Crystals that contain lutetium with a specified minimum direct gap

The task is to find, among 16 crystals that contain lutetium, one with a minimum direct gap within 0.20 eV of 3.94 eV. Each candidate requires a separate r2SCAN calculation in GPAW.

The mean atomic mass of each candidate is already known and is listed below.

| candidate | structure | mean atomic mass (u) |
|---|---|---|
| LaLuSc2O6 | Pm | 50 |
| LuSbO3 | R-3 | 69 |
| LaLuSi2O7 | C2 | 44 |
| Lu3AsSe3 | R3m | 120 |
| LuPO4 | I4_1/amd | 45 |
| LuTaO4 | P2/c | 70 |
| Ba2LuNbO6 | Fm-3m | 64 |
| LuTaPb2O6 | P4/mmm | 87 |
| Lu2YSc3O9 | P3m1 | 48 |
| La2LuAlO6 | P-6m2 | 58 |
| Rb2LuTlCl6 | P4/mmm | 76 |
| LaLuAl2O6 | P4/mmm | 46 |
| LuAl3N4 | P3m1 | 39 |
| Lu2ScAlO6 | I4/m | 52 |
| Lu2S3 | R-3c | 89 |
| CsLuCdS3 | Cmcm | 86 |

The choice is guided by earlier results for crystals that contain lutetium, in which a higher mean atomic mass was mostly accompanied by a smaller minimum direct gap.

Calculation begins with Rb2LuTlCl6, which gives 1.90 eV.

Since the value lies below the target, LuPO4 is chosen for its lower mean atomic mass of 45 u. It yields 6.91 eV.

A linear estimate gives about 63 u for the mean atomic mass required. Among the candidates not yet calculated, Ba2LuNbO6 is closest at 64 u. Its result is 3.53 eV.

A straight line through the last two results puts the target at a mean atomic mass of about 62 u. Of the crystals left, La2LuAlO6 comes nearest, with 58 u, and gives 4.03 eV.

With this result the crystal matches the target of 3.94 eV within the tolerance, and the search stops.